# Finding the pressure at which Ni8SiGe3 (P-6m2) has the desired density

For Ni8SiGe3 (P-6m2), the pressure is sought at which the density equals 9.031 g/cm³ to within 0.030 g/cm³. The calculations use PET-OMat-S in UPET 0.3.1. The runs are restricted to the settings 0, 4, 8 and 12 GPa. Intermediate values cannot be computed.

The initial run at 0 GPa gives a value of 8.512 g/cm³. As pressure raises the density, and the present result is too low, the setting 4 GPa lies on the appropriate side. Its run gives 8.694 g/cm³. A linear estimate through the two latest runs gives about 11.4 GPa. The run at the nearest setting, 12 GPa, yields 9.022 g/cm³. The result lies within the tolerance of the target value, so the search is complete after three runs.